Search over 9 crystals that contain cadmium for a formation energy of -0.48 eV/atom, within 0.02 eV/atom. Method: PBE. Program: GPAW. One candidate per run.

Known mean atomic mass for each candidate:

```
candidate    structure  mean atomic mass (u)
CdPbSeS           P3m1                 107.7
CsNaCd8Sb6        Pmmm                 111.6
CsNaCd8P6         Pmmm                  77.6
CaCd         CsCl type                  76.2
Cd2As2O7          C2/m                  44.2
BaMgCd4Sb4        P2/m                 109.8
MnCdS2           I-42d                  57.9
Zn2Cd3TeSe4         Cm                  91.1
Mn2CdS4         spinel                  50.1
```

Among crystals that contain cadmium, those with a higher mean atomic mass mostly have a higher formation energy. The search uses this.

Zn2Cd3TeSe4 is calculated first. It gives -0.61 eV/atom.

Too low. Next is a crystal with a higher mean atomic mass, BaMgCd4Sb4 at 109.8 u. Result: -0.32 eV/atom.

Too high, so the search moves to a lower mean atomic mass. CdPbSeS has 107.7 u and gives -0.49 eV/atom.

This is the one that was looked for, with the target of -0.48 eV/atom met.